The biaxial strain in the (0001) plane at which Ge (P6_3/mmc) reaches a desired maximum zone-centre phonon frequency without LO shift

We look for the biaxial strain in the (0001) plane that brings the maximum zone-centre phonon frequency without LO shift of Ge (P6_3/mmc) to 335 cm⁻¹, within 2 cm⁻¹, using Tersoff calculations in LAMMPS. Only the settings -2, -1, 0, +1 and +2 % are available for calculation.

The first run, at 0 %, gives 330 cm⁻¹. That is too low, and one run does not show which way to go, so we try -2 %. It gives 348 cm⁻¹.

Fitting a straight line to the last two runs, we expect the target at about -0.6 %. The run at -1 %, the nearest setting, returns 339 cm⁻¹. No setting meets the target. The neighbours -1 % and 0 % bracket 335 cm⁻¹, but both miss it by more than the tolerance allows. Of the two, -1 % comes closest with 339 cm⁻¹, and a straight line between them crosses the target near -0.6 %.